Al5AsP4 (I-4): setting the minimum direct gap through the choice of biaxial strain in the (001) plane

To find the biaxial strain in the (001) plane at which Al5AsP4 (I-4) has a minimum direct gap of 2.09 eV (within 0.02 eV), I ran a series of r2SCAN calculations in GPAW 26.7.0. It should be said that the calculations are restricted to -3, -2, -1 and 0 %.

At 0 %, the calculation gives 2.32 eV.

Since the starting point was an extreme setting and the result was too high, the search can only move in one direction. The next candidate is −2 %, and it yields 2.08 eV. This agrees with 2.09 eV within the tolerance, so no further runs are needed.